### A crystal with a given band gap among films with (100) faces

Among 11 films with (100) faces, we look for one with a band gap of 1.5 eV, to within 0.2 eV. Candidates are calculated one after another with HSE06 in the unnamed plane-wave code.

Previous calculations supply the mean nearest-neighbour distance for all candidates. They are collected in the following table.

```json
[
  {"candidate": "In2CuAgTe2Se2(100)", "crystal structure": "C2", "film": "12.2 Å", "mean nearest-neighbour distance (Å)": 2.5594},
  {"candidate": "ScHfTaO6(100)", "crystal structure": "P4_2nm", "film": "7.2 Å", "mean nearest-neighbour distance (Å)": 1.9487},
  {"candidate": "SrB2C2(100)", "crystal structure": "I4/mcm", "film": "10.8 Å", "mean nearest-neighbour distance (Å)": 1.7388},
  {"candidate": "Zn2GeSnAs4(100)", "crystal structure": "I-4", "film": "14.4 Å", "mean nearest-neighbour distance (Å)": 2.4564},
  {"candidate": "MgSn2Pb2Se5(100)", "crystal structure": "Imm2", "film": "8.3 Å", "mean nearest-neighbour distance (Å)": 2.7136},
  {"candidate": "Sn2Te5(100)", "crystal structure": "C2/m", "film": "17.5 Å", "mean nearest-neighbour distance (Å)": 2.8420},
  {"candidate": "Ga2O3(100)", "crystal structure": "Pbcn", "film": "11.0 Å", "mean nearest-neighbour distance (Å)": 1.9029},
  {"candidate": "TeO2(100)", "crystal structure": "P4_12_12", "film": "12.1 Å", "mean nearest-neighbour distance (Å)": 1.8548},
  {"candidate": "SiO2(100)", "crystal structure": "rutile", "film": "8.4 Å", "mean nearest-neighbour distance (Å)": 1.7233},
  {"candidate": "Zn4BeTe2Se3(100)", "crystal structure": "Imm2", "film": "4.0 Å", "mean nearest-neighbour distance (Å)": 2.3727},
  {"candidate": "Mg2ZnSe2S(100)", "crystal structure": "Cmc2_1", "film": "18.5 Å", "mean nearest-neighbour distance (Å)": 2.4346}
]
```

Among films with (100) faces, a larger mean nearest-neighbour distance mostly goes with a smaller band gap, as earlier results show. The search uses this to pick candidates. For the first candidate, Sn2Te5(100), the result is 1.2 eV. This is too low, so the next candidate has a smaller mean nearest-neighbour distance: MgSn2Pb2Se5(100), at 2.7136 Å. It gives 1.5 eV. Its value matches the target of 1.5 eV within the tolerance, so this is the crystal we were looking for.